Finding the biaxial strain in the (0001) plane at which MoSnSe2S2 (P-6m2) reaches a target maximum zone-centre phonon frequency without LO shift

At what biaxial strain in the (0001) plane is the maximum zone-centre phonon frequency without LO shift of MoSnSe2S2 (P-6m2) 349.96 cm⁻¹, to within 0.80 cm⁻¹? We find out with LDA calculations in SIESTA. Runs are possible only at 0, +1, +2 and +3 %.

A run at +1 % opens the search with 355.10 cm⁻¹. The value is too high. To learn which way it moves, we run at +3 % as well and obtain 346.68 cm⁻¹. A straight line through the last two results puts the target at roughly +2.2 %. At +2 %, the nearest setting available, the value is 350.23 cm⁻¹. This meets the target of 349.96 cm⁻¹ within the tolerance, and the search stops.

All runs described above appear here in the order of their execution.

| strain (%) | max. phonon at Γ, no LO shift (cm⁻¹) |
|---|---|
| 1 | 355.10 |
| 3 | 346.68 |
| 2 | 350.23 |